**Share of Rb replaced by Na needed to reach a target lattice parameter a in Rb (bcc)**

The task is to find the share of Rb replaced by Na at which Rb (bcc) has a lattice parameter a of 5.627 Å, to within 0.070 Å. The calculations use PET-OMat-S in UPET 0.3.1. Calculations are available only at the following settings: 0, 50, 75 and 100 %.

Run one is made at 50 %. It gives 4.981 Å. Too low so far. A second point is needed to see the direction, and the run at 100 % gives 4.196 Å. A linear estimate from the last two results puts the target near 9 %. We run the closest available setting, 0 %, and obtain 5.651 Å. This is close enough to 5.627 Å to stop, after three runs in total.